This search looks for the biaxial strain in the (001) plane that brings the maximum zone-centre phonon frequency without LO shift of SiGe5 (Imm2) to 380.80 cm⁻¹ within 0.80 cm⁻¹. All runs use PBEsol in the unnamed plane-wave code. For now, the runs are limited to the settings -0.75, 0, +0.75 and +1.5 %.

The first run, at 0 %, gives 385.51 cm⁻¹. Since the value is too high and a single run gives no direction, -0.75 % is tried next, with a result of 390.51 cm⁻¹. From the last two runs, a straight line puts the target at about +0.71 %. Closest to that is +0.75 %, with a result of 380.51 cm⁻¹. The search is complete after three runs, since the value meets the tolerance.